Volume per atom of MgMoN2 (P6_3/mmc) as a function of biaxial strain in the (0001) plane

Which biaxial strain in the (0001) plane gives MgMoN2 (P6_3/mmc) a volume per atom of 9.3 Å³, within 0.1 Å³? This is found by calculation, with PBEsol in VASP 6.6.1. The available settings are -1.5, 0, +1.5 and +3 %, and no others.

The first run, at +3 %, gives 10.0 Å³. So far the result is too high. It is known that stretching a crystal usually gives it more volume. The search therefore moves to 0 %, which gives 9.6 Å³. The last two runs, joined by a straight line, point to about −2.2 %. The run is made at −1.5 %, the nearest setting, and gives 9.3 Å³. This lies close enough to the target of 9.3 Å³, and the search stops after three runs.